The question is which strain along [100] under uniaxial stress brings the uniaxial stress of LaYAl2O6 (Imm2) to -4.8 GPa within 0.5 GPa. It is answered by runs with PET-OMat-S in UPET. The available settings are limited to -1.6, -0.8, +0.8 and +1.6 %.

A first calculation at -0.8 % yields -2.5 GPa.
So far the value is too high. It is known that more stretching needs more tensile stress. This points to -1.6 % as the next setting. The result is -5.1 GPa.
This lies within the tolerance. The search ends after two runs.